At which pressure does NiB (Cmcm) have a density of 7.511 g/cm³, within 0.010 g/cm³? This is determined with PBEsol calculations in the unnamed code. Runs are possible only at 0, 3, 6, 9 and 12 GPa.

Run 1 is at 0 GPa: 7.361 g/cm³.

The current value is too low, and pressure raises the density. The search therefore moves to 6 GPa. The result there is 7.512 g/cm³.

The result lies within the tolerance, and no further runs are needed.